The density of TiCrCN (Cm) as a function of the strain along [010] under uniaxial stress

The question here is at which strain along [010] under uniaxial stress the density of TiCrCN (Cm) comes to 5.270 g/cm³, to within 0.006 g/cm³. Calculations with LAK in VASP are used to find it. Calculations can be run only at the settings 0, +1.2, +2.4 and +3.6 %.

We begin at 0 %, which gives 5.380 g/cm³. The result is too high. Physics helps with the next choice here: stretching a crystal usually lowers its density. Following this, we move to +2.4 %, which gives 5.306 g/cm³. If we draw a straight line through the last two results, it meets the target near +3.6 %. We therefore run at +3.6 %, the closest available setting, and obtain 5.270 g/cm³. That lies close enough to the target of 5.270 g/cm³, and the search is complete after three runs.

For reference, here are all of these runs again, in the order in which they were made.

| strain (%) | density (g/cm³) |
|---|---|
| 0 | 5.380 |
| 2.4 | 5.306 |
| 3.6 | 5.270 |